## Target density of states near the Fermi level of ZrCd2 (I4/mmm): scan over thickness of a film with (110) faces

This search looked for the thickness of a film with (110) faces at which ZrCd2 (I4/mmm) had a density of states near the Fermi level of 1.35 states/eV per atom, within 0.03 states/eV per atom. All runs used PBEsol in GPAW. Runs were limited to 4.4, 6.6, 8.8 and 11 Å, and the answer was sought among these settings only.

The search began with a run at 8.8 Å and a result of 0.87 states/eV per atom.
Because the value was too low and one run could not tell the direction, the next run was placed at 4.4 Å. It gave 1.34 states/eV per atom.
This was within the tolerance, and the search ended there.